Which of 10 crystals with the zinc-blende structure has a formation energy of -0.383 eV/atom, within 0.020 eV/atom? To find out, I calculated the formation energy with PBE+D3(BJ) in GPAW 26.7.0 for one candidate after another. The mean atomic mass of each candidate was already known. I list it below.

```
candidate,mean atomic mass (u)
ZnO,40.69
ZnSe,72.18
AlP,28.98
CuI,95.22
GaSb,95.74
GaSe,74.35
CuBr,71.72
GaAs,72.32
GaN,41.87
CuCl,49.50
```

Among crystals with the zinc-blende structure, the earlier calculations mostly pair a higher mean atomic mass with a higher formation energy. I applied this rule only to crystals with the zinc-blende structure when choosing the next candidate.

I started with GaSb, whose formation energy came out as -0.121 eV/atom.

The result was above the target, so the next run was GaSe, with its lower mean atomic mass of 74.35 u. It gave -0.192 eV/atom.

The value lies above the target, so I went on to CuBr, whose mean atomic mass is lower (71.72 u). It gave -0.318 eV/atom.

Since the result was too high, the next candidate needed a lower mean atomic mass. I chose GaN, with 41.87 u, and got -0.488 eV/atom.

The result was below the target, so the next run was CuCl, with its higher mean atomic mass of 49.50 u. It gave -0.397 eV/atom.

The value is close enough to -0.383 eV/atom, so this crystal is the one I wanted, found after five runs.